Which of 11 crystals that contain aluminium reaches a minimum direct gap of 3.6 eV within 0.1 eV? I address this with PBE+D3 calculations in CP2K 2026.2, one candidate after another. For each candidate, earlier calculations provide the mean nearest-neighbour distance, which I list below.

```
candidate    structure  mean nearest-neighbour distance (Å)
Al4SbAs2P        P-42m                                 2.46
Al2GaInN4          I-4                                 1.94
LaAlO3          I4/mcm                                 2.04
Al2SiO5           C2/c                                 1.79
AlAs          wurtzite                                 2.47
AlGaIn2O6        P-6m2                                 1.98
Al3Ga4SbAs6      I-4m2                                 2.50
LaAlO3            R-3c                                 2.03
Al2SeS           P-6m2                                 2.39
AlB7N8           P-6m2                                 1.51
AlB5N6            Amm2                                 1.48
```

Earlier results for crystals that contain aluminium show that those with a larger mean nearest-neighbour distance mostly have a smaller minimum direct gap. I use this trend to guide the choice of the next candidate.

1. I start with Al2SeS, whose minimum direct gap comes out as 2.3 eV.
2. Too low. A crystal with a smaller mean nearest-neighbour distance comes next, namely LaAlO3 (I4/mcm) at 2.04 Å, which gives 3.5 eV.

The value agrees with 3.6 eV within the tolerance, so this crystal is the answer to the search.